Screening single layers by energy above the bulk

Which of 14 single layers has an energy above the bulk of 0.19 J/m², within 0.01 J/m²? This is found by calculations with CHGNet 0.3.0+D3(BJ) in the chgnet package, one candidate at a time.

Earlier calculations give the following values of mean nearest-neighbour distance for the candidates.

```
candidate	mean nearest-neighbour distance (Å)
PbI2	3.24
SnSeS	2.63
CdCl2	2.67
Bi2Te3	3.11
WSe2	2.54
SiSeS	2.35
W2SeS3	2.43
WMoS4	2.41
WSeS	2.46
SnO2	2.12
Ta2Mo2O11	1.83
SnS2	2.59
ZrSnS4	2.58
W2TeS3	2.45
```

It has been found for single layers that, where the mean nearest-neighbour distance is larger, the energy above the bulk is mostly lower. This guides the search.

The first choice is WSe2, with a result of 0.52 J/m².

The value is too high. The next candidate, PbI2, has a larger mean nearest-neighbour distance (3.24 Å). For it, 0.19 J/m² is obtained.

The target of 0.19 J/m² is met by this crystal. The search stops here.